**Searching among crystals of four elements for a crystal with a set band gap**

The task is to find, among 13 crystals of four elements, one with a band gap of 0.980 eV to within 0.100 eV. I run PBE in PySCF for one candidate after another. The crystal structures used here had been relaxed beforehand with LDA.

The table below lists the mean atomic mass of each candidate, which is already known.

| candidate | mean atomic mass (u) |
|---|---|
| In4Sb2AsP (Aem2) | 101 |
| RbCuPb2Cl6 (P4/mmm) | 78 |
| RbLiPb2Cl6 (P4/mmm) | 72 |
| Ba2TiSnO6 (Fm-3m) | 54 |
| Sr2HfTiO6 (P4mm) | 50 |
| BaSrHf2O6 (P4/mmm) | 68 |
| Cs2LiSbCl6 (P4/mmm) | 61 |
| Ba6SnPbO2 (P4/mmm) | 118 |
| Si2Ge2SnC (P3m1) | 55 |
| Cs2Nb2I3Br3 (Amm2) | 107 |
| LaDyZnCd (F-43m) | 120 |
| Cs2LiSbI6 (P4/mmm) | 116 |
| SrCaSn2O6 (Imm2) | 46 |

In earlier results for crystals of four elements, the band gap mostly went down when the mean atomic mass went up. This guides the search. The first candidate is In4Sb2AsP, with a band gap of 0.000 eV. The result is below the target. Next is RbCuPb2Cl6, with a lower mean atomic mass of 78 u, which gives 1.033 eV. This meets the target: RbCuPb2Cl6 has 1.033 eV, found in two runs.